Choosing a crystal with a set density from a group of crystals that contain scandium

This search looked for a crystal among 16 crystals that contain scandium with a density of 5.233 g/cm³, within 0.400 g/cm³. The density was computed one candidate at a time, with PBE in VASP 6.6.1.

The known mean atomic mass of the candidates is listed in the next table.

| candidate | structure | mean atomic mass (u) |
|---|---|---|
| ScPt3S | P-6m2 | 132 |
| ScW3 | Fm-3m | 149 |
| Sc2GeTe2 | P-6m2 | 84 |
| CaSc2N2 | P-3m1 | 32 |
| Ca2ScC | P4_2/mmc | 34 |
| ScAl2Sb2As | P4/mmm | 70 |
| K3Sc | Cu3Au type | 41 |
| ScH | rock salt | 23 |
| Sc3B2N | I4/mmm | 28 |
| ScInTeSe | P3m1 | 92 |
| ScCd2 | rutile | 90 |
| Sc4InSb | F-43m | 69 |
| ScB4 | P6/mmm | 18 |
| Sc3Re | I4/mmm | 80 |
| ScSbS3 | P4/mmm | 53 |
| Sc2AlP3 | P-6m2 | 35 |

Since earlier results for crystals that contain scandium mostly paired a higher mean atomic mass with a higher density, this was used to decide which candidate to try.

The first candidate was CaSc2N2, with a calculated density of 3.292 g/cm³. Because the result was too low, the search turned to a higher mean atomic mass. K3Sc, with a mean atomic mass of 41 u, gave 1.268 g/cm³. For K3Sc, the result went the wrong way, against the rule of thumb. The mean atomic mass was therefore not the whole story, and the search continued. Because the result was too low, the search turned to a higher mean atomic mass. Sc2GeTe2, with a mean atomic mass of 84 u, gave 3.614 g/cm³. To bring the value up, a candidate with a higher mean atomic mass was needed. The choice was ScCd2, at 90 u, and its result was 4.522 g/cm³. Since the result was below the target, I moved to a higher mean atomic mass and took ScInTeSe (92 u). This gave 5.250 g/cm³. This matched the target of 5.233 g/cm³, and the search was stopped.